Search over biaxial strain in the (0001) plane for a chosen in-plane stress of Si3Ge (R3m)

Using PBEsol in GPAW, I searched for the biaxial strain in the (0001) plane at which Si3Ge (R3m) has an in-plane stress of -4.4 GPa, to within 0.4 GPa. The available runs cover -2, -1, +1 and +2 % and nothing in between.

The first run, at +2 %, gives 3.8 GPa. At this point the value was too high, and it is known that more stretching needs more tensile stress. Following that, I tried -1 %, which gave -2.1 GPa.

From a straight line through the last two runs I expect the target near -2.2 %, so I go to -2 %, the closest available. The result is -4.4 GPa. That is within the tolerance, so I ended the search here after three runs.

Below is the full set of runs mentioned above, from first to last.

```
strain (%),in-plane stress (GPa)
2,3.8
-1,-2.1
-2,-4.4
```